We sought, among 12 crystals of the CsCl type, a crystal with a bulk modulus of 47 GPa, within 6 GPa. The bulk modulus was calculated for one candidate at a time with CHGNet 0.3.0 in the chgnet package.

Each candidate's volume per atom is already known from earlier calculations, and the values are tabulated as follows.

```
candidate  volume per atom (Å³)
HfRu                     17.114
AlRh                     13.570
VRu                      13.676
AlCo                     11.626
LuMg                     25.966
YMg                      27.499
AlIr                     13.724
LiPb                     22.553
MnNi                     12.394
LaZn                     26.518
HfV                      17.854
ZnAu                     16.296
```

Earlier results for crystals of the CsCl type show that those with a larger volume per atom mostly have a lower bulk modulus, and this trend was used to guide the choice of candidates.

The first calculation, for AlIr, yields a bulk modulus of 224 GPa. Since the result is too high, a candidate with a larger volume per atom was selected, namely YMg (27.499 Å³), which gives 47 GPa. The search thus ends with this crystal, whose value agrees with the target of 47 GPa within the tolerance.